Calculations with HSE06 in the unnamed plane-wave code are used to identify which of 11 crystals of space group Pm that contain nitrogen reaches a band gap of 3.41 eV, within 0.20 eV. The candidates are treated one at a time.

Earlier calculations provide the mean nearest-neighbour distance of each candidate, as listed below.

```
candidate	mean nearest-neighbour distance (Å)
Cu2SeC2SN2	1.50
Li2SeC2SN2	1.49
Ta2RuCN2	2.02
Si5SnN8	1.75
Ge5SnN8	1.84
Ta2NbCN2	2.08
Si2Ge3SnN8	1.79
SiGe4SnN8	1.82
Si3Ge2SnN8	1.77
Ta2WCN2	2.07
Ta2VCN2	2.05
```

For crystals of space group Pm that contain nitrogen, earlier work suggests a general tendency: where the mean nearest-neighbour distance is larger, the band gap is mostly smaller. The search makes use of this. The first candidate is Ta2NbCN2, whose band gap comes out as 0.00 eV. With the value below the target, Si5SnN8 is chosen for its smaller mean nearest-neighbour distance of 1.75 Å. Its result is 4.59 eV. The result exceeds the target, and the search turns to a larger mean nearest-neighbour distance. The choice is Ge5SnN8, at 1.84 Å, which yields 3.11 eV. The target should lie near a mean nearest-neighbour distance of 1.82 Å, by a straight line through the last two results. SiGe4SnN8 has 1.82 Å, the nearest value left. The calculation gives 3.45 eV. This crystal fulfils the requirement, and no further candidates need to be examined.